For In2O3 (Pbcn), the volume per atom depends on the strain along [001] under uniaxial stress. Runs with PBEsol in VASP find the strain along [001] under uniaxial stress that gives 12.33 Å³, within 0.01 Å³. Only the settings -3.6, -2.4, -1.2 and 0 % can be computed.

The search starts at 0 %. The result is 12.38 Å³. The value so far is too high. Since stretching a crystal usually gives it more volume, the next setting is -2.4 %. It gives 12.27 Å³. The last two runs define a straight line. It meets the target near -1.1 %. The closest setting is -1.2 %, which gives 12.33 Å³. The target 12.33 Å³ is met within the tolerance. The search ends here.